## Finding the biaxial strain in the (110) plane that gives ZnCu2GeSe4 (I-42m) a desired density

The question here is at which biaxial strain in the (110) plane the density of ZnCu2GeSe4 (I-42m) reaches 5.381 g/cm³, within 0.010 g/cm³. Calculations with HSE06 in the unnamed code are used to answer it. Calculations are available only at the following settings: 0, +0.75, +1.5 and +2.25 %.

A first calculation at 0 % yields 5.454 g/cm³. With the result too high, we can rely on a simple physical fact: stretching a crystal usually lowers its density. The setting that this suggests next is +1.5 %, and it gives 5.348 g/cm³. The last two runs, joined by a straight line, suggest about +1.03 %. We therefore try +0.75 %, the nearest available setting, which gives 5.401 g/cm³. The search ends without a match. The target of 5.381 g/cm³ lies between the results for +0.75 % and +1.5 %, two neighbouring settings, yet neither is close enough. Of the two, +0.75 % comes nearest, with 5.401 g/cm³. Interpolating linearly between them places the target at roughly +1.03 %.